### Target volume per atom of YPtBi (half-Heusler) and the share of Y replaced by Sc that yields it

This section determines the share of Y replaced by Sc that gives YPtBi (half-Heusler) a volume per atom of 23.9 Å³, within 0.1 Å³, from r2SCAN calculations in the unnamed code. The available settings are limited to 0, 25, 50, 75 and 100 %.

A first run at 100 % gives a value of 22.8 Å³. Because the first run already sits at the end of the available range and its result is too low, the search continues on the one remaining side with 75 %, which yields 23.4 Å³. From a straight line through the two most recent runs, the target lies at roughly 54 %. At 50 %, the closest available setting, we find 23.9 Å³. The search ends at 50 %, which gives 23.9 Å³ and thus meets the target.